This part looks for the biaxial strain in the (001) plane that gives Sr2HfTiO6 (P4/mmm) a mean nearest-neighbour distance of 2.1280 Å, within 0.0020 Å. All runs use PBEsol in VASP. The settings we can compute are limited to -2.4, -1.6, -0.8 and 0 %.

To begin with, we calculate at 0 % and get 2.1373 Å. So far the result is too high. We know that stretching a crystal usually moves its atoms apart, and that points the search toward -0.8 %. The run with -0.8 % gave 2.1269 Å. That falls within the tolerance, which finishes the search after two runs. To hit 2.1280 Å exactly, interpolation between the runs points to about -0.715 %.